Control of mean nearest-neighbour distance in MgZnO2 (P3m1) by strain along [0001] under uniaxial stress

For MgZnO2 (P3m1), we seek the strain along [0001] under uniaxial stress that yields a mean nearest-neighbour distance of 1.9660 Å to within 0.0004 Å, by means of PET-MAD-S 1.6 calculations in UPET 0.3.1. The settings considered here are limited to -3, -1.5, 0, +1.5 and +3 %.

A first run is performed at -1.5 % and gives 1.9673 Å.

The present value is too high. Because stretching a crystal usually moves its atoms apart, the appropriate next setting is -3 %, and this yields 1.9660 Å.

The target of 1.9660 Å is reached at -3 %, where the value is 1.9660 Å. In total, two runs were needed.